Determination of the strain along [010] under uniaxial stress at which ZnHgS2 (Cm) reaches a target density

Objective: find the strain along [010] under uniaxial stress at which the density of ZnHgS2 (Cm) reaches 6.312 g/cm³ within 0.005 g/cm³. Each run is an LDA calculation in SIESTA. Runs are available only at the following settings: -3, -1.5, 0, +1.5 and +3 %.

The initial calculation at +3 % yields 6.267 g/cm³. The current result is too low. It is known that stretching a crystal usually lowers its density. Accordingly, 0 % is chosen next. Result: 6.312 g/cm³. This value lies within the tolerance around the target of 6.312 g/cm³, so the search stops here.